**Finding the strain along [100] under uniaxial stress that gives HgO (Pnma) a chosen transverse strain**

At what strain along [100] under uniaxial stress is the transverse strain of HgO (Pnma) equal to −0.3 %, within 0.1 %? r2SCAN+D3(BJ) calculations in VASP 6.6.1 give the answer. Runs are possible only at the following settings: -1.5, -0.75, +0.75 and +1.5 %.

The first run, at +1.5 %, gives −0.7 %. So far the result is too low. Because a crystal that is stretched in one direction usually shrinks across it, the search moves to +0.75 %, which gives −0.3 %. That result is close enough to −0.3 %. The search stops after two runs.